**Finding the strain along [010] under uniaxial stress that gives FeCoNiPt (Pmmm) a chosen uniaxial stress**

For FeCoNiPt (Pmmm), the uniaxial stress should reach -0.630 GPa, give or take 0.100 GPa. The setting varied is the strain along [010] under uniaxial stress, and each run uses EAM in LAMMPS. Runs are available only at the following settings: -2, -1, +1 and +2 %.

At -2 %, the starting point, the result is -1.085 GPa. So far the result is too low. It is known that more stretching needs more tensile stress, which points the search toward +1 %. That run gives 0.721 GPa.

Drawing a straight line through the last two results puts the target near -1.2 %. The closest setting on offer is -1 %, and it gives -0.604 GPa. This is close enough to -0.630 GPa, so no further runs are needed.